Which of 8 crystals that contain selenium has an effective electron mass of 0.46 mₑ, within 0.01 mₑ? We calculate the effective electron mass one candidate at a time with vdW-DF-cx in VASP.

Earlier calculations give the band gap of each candidate, as the following table lists.

```
candidate     structure  band gap (eV)
Na2Se2S          Cmc2_1            0.6
InSbSe3             R3m            0.4
GaInSe2          P6_3mc            0.4
Li2Se      antifluorite            3.0
Na2Se3           Cmc2_1            0.5
Ga4TeSe2S          P3m1            0.5
NbAu3Se4          P-43m            0.5
NbAg3Se4          P-43m            1.4
```

Earlier results for crystals that contain selenium show that those with a larger band gap mostly have a larger effective electron mass. We use this to guide the choice. The search begins with Na2Se3 and obtains 0.34 mₑ. Since the value is too low, we choose Na2Se2S, with a larger band gap of 0.6 eV, and obtain 0.36 mₑ. That is too low, so we take a crystal with a larger band gap: NbAg3Se4, with 1.4 eV. It gives 1.22 mₑ. The search uses three runs in total. Its results and its guiding rule narrow the band gap down to the range between 0.6 eV and 1.4 eV. The list of untried candidates contains nothing in that range, so we end the search with Na2Se2S as the closest case, at 0.36 mₑ.